Search among crystals of space group P2_1/c for a target formation energy

Among 10 crystals of space group P2_1/c, a crystal with a formation energy of -1.54 eV/atom, within 0.10 eV/atom, is sought. Calculations with PBEsol in VASP are carried out for one candidate after another.

Values of the volume per atom from earlier calculations are given below for all candidates.

| candidate | volume per atom (Å³) |
|---|---|
| CaGa2As2 | 22.1 |
| Ca2TaBiO6 | 13.8 |
| Ba2TaBiO6 | 15.4 |
| CaMg2WO6 | 11.5 |
| Sr2TaBiO6 | 14.7 |
| InCuBr3 | 24.6 |
| LiScI2N2 | 27.1 |
| SrSc2ZrO6 | 14.5 |
| HfS2 | 19.4 |
| Na3ScF6 | 13.1 |

Earlier results for crystals of space group P2_1/c show that those with a larger volume per atom mostly have a higher formation energy. This was used to guide the choice of candidates. For the first candidate, CaGa2As2, a value of -0.56 eV/atom is found. Since the value is too high, a candidate with a smaller volume per atom is chosen. Ba2TaBiO6 (15.4 Å³) gives -2.54 eV/atom. The straight line through the two latest results indicates a volume per atom of about 18.8 Å³. Among those left, HfS2, at 19.4 Å³, is nearest. It yields -1.55 eV/atom. The target of -1.54 eV/atom is matched within the tolerance by this crystal, and the search was closed after three runs.